Calculations with PET-MAD-S 1.6 in UPET 0.3.1 are used to find the pressure at which the isotopically pure lattice thermal conductivity at 300 K of CdS (zinc blende) equals 14.9 W/(m K) to within 0.3 W/(m K). Only 0, 0.5, 1 and 2 GPa are available as settings for the runs.

The initial calculation is made at 0 GPa and returns 16.1 W/(m K). With 1 GPa, the next run gives 13.7 W/(m K). This follows from the first run, which used the outermost setting and returned a value that was too high, so only one side of the range was left to search.

The last two runs, joined by a straight line, point to roughly 0.50 GPa. Run at 0.5 GPa: 15.0 W/(m K). This agrees with the target within tolerance, which ends the search.